**Finding a crystal with a wanted mean nearest-neighbour distance among crystals of three elements**

The question was which of 13 crystals of three elements has a mean nearest-neighbour distance of 2.4442 Å, within 0.0400 Å. The mean nearest-neighbour distance had to be calculated with r2SCAN in VASP for one candidate at a time.

The known values of mean atomic mass for the candidates are these:

```
candidate     structure  mean atomic mass (u)
YMgAu             P-62m                103.39
Ta2NbW3            Cmmm                167.72
Al6CoCu           P-6m2                 35.55
SrMn7O12           Im-3                 33.21
GaAlAs2            R-3m                 61.64
NaMgF3             Pnma                 20.86
TaAgW3               Cm                168.07
SrPbS2           P4/mmm                 89.73
Ni7Si2Ge2          P3m1                 55.66
LiAlGe           P4/nmm                 35.52
Ga4As3P            P3m1                 66.83
TmNiAs     half-Heusler                100.85
TiFe2O4          spinel                 31.94
```

Among crystals of three elements, a higher mean atomic mass has mostly gone together with a larger mean nearest-neighbour distance in earlier results, and this guided the search. The first candidate was TmNiAs, for which the mean nearest-neighbour distance came out as 2.6067 Å. To bring the value down, the next crystal needed a lower mean atomic mass. I took Ga4As3P, with 66.83 u, and the result was 2.4172 Å. This is the crystal sought. The search took two runs in total.